# Searching crystals that contain sulfur for a given density

The aim is to find, among 13 crystals that contain sulfur, a crystal with a density of 4.7 g/cm³ within 0.1 g/cm³. Candidates are calculated one after another with SevenNet-0+D3(BJ) in SevenNet.

For every candidate, the mean atomic mass is known in advance and given below.

| candidate | structure | mean atomic mass (u) |
|---|---|---|
| Zr2HfTiS8 | I-42m | 55.44 |
| Mo2TeSeS2 | Pm | 77.10 |
| Ga4Se3S | P3m1 | 68.48 |
| GaS | R-3m | 50.89 |
| ZnAl2S4 | spinel | 35.37 |
| ZrTi3S8 | Cm | 40.94 |
| SbSCl | Pnma | 63.09 |
| MgZn2S3 | C222_1 | 41.87 |
| Hf2SnS6 | C2/m | 74.23 |
| HfSn3Se5S3 | Pm | 85.47 |
| Mg2Zn3Cd2S7 | R3m | 49.57 |
| HfS2 | CdI2 type | 80.87 |
| Sb4SeS3I4 | Pm | 97.48 |

Earlier results for crystals that contain sulfur show that those with a higher mean atomic mass mostly have a higher density. This guides the choice of candidates.

First in line is Hf2SnS6, with a calculated value of 5.7 g/cm³.

Too high. A lower mean atomic mass should help, so Zr2HfTiS8 (55.44 u) comes next and yields 4.7 g/cm³.

That matches the target of 4.7 g/cm³, so this is the crystal that was sought.